Which of the crystals that contain fluorine has the minimum direct gap we want

I looked for a crystal with a minimum direct gap of 1.4 eV, within 0.2 eV, among 11 crystals that contain fluorine, working through them one at a time with PBEsol in GPAW 26.7.0. The table below lists the mean atomic mass of each candidate, which was already known.

```
candidate    structure  mean atomic mass (u)
NaPF6            Fm-3m                  21.0
AgBiF4            Cmmm                  65.5
Na3ScF6          Fm-3m                  22.8
MnF2          P4_2/mnm                  31.0
KHClF             Ima2                  23.6
Na6Te2ClO8F      Fm-3m                  32.0
Cs2CaF4         I4/mmm                  54.6
Be3NF3           Pm-3m                  14.0
Sr2YTaF12         C222                  42.1
Ca2Mg2OF6         Pmmn                  23.5
AlF3              R-3c                  21.0
```

In earlier results for crystals that contain fluorine, the ones with a higher mean atomic mass mostly have a smaller minimum direct gap, so I picked candidates with that in mind.

To begin with I took Sr2YTaF12, which gave 4.6 eV. This was too high, which called for a higher mean atomic mass. I chose AgBiF4 at 65.5 u, and the result was 1.5 eV. That matches 1.4 eV, so this crystal is the one the search was after.